This section determines the strain along [001] under uniaxial stress for which the transverse strain of CdSnSe2 (P4/mmm) is -0.391 % within 0.040 %. All runs use r2SCAN in VASP. Runs are available at -2.4, -1.2, +1.2 and +2.4 % and at no intermediate or further settings.

The first calculation is done at -1.2 % and gives 0.215 %. Because a crystal that is stretched in one direction usually shrinks across it, a value that is too high indicates which side to search. The next setting was +1.2 %, and the result was -0.205 %. Drawing a straight line through the last two points puts the target near +2.3 %. The run at +2.4 %, the nearest available setting, gives -0.402 %. The result is within the tolerance, which ends the search. In total, three runs were needed.

The table below lists all runs described above in the order in which they were carried out.

| strain (%) | transverse strain (%) |
|---|---|
| -1.2 | 0.215 |
| 1.2 | -0.205 |
| 2.4 | -0.402 |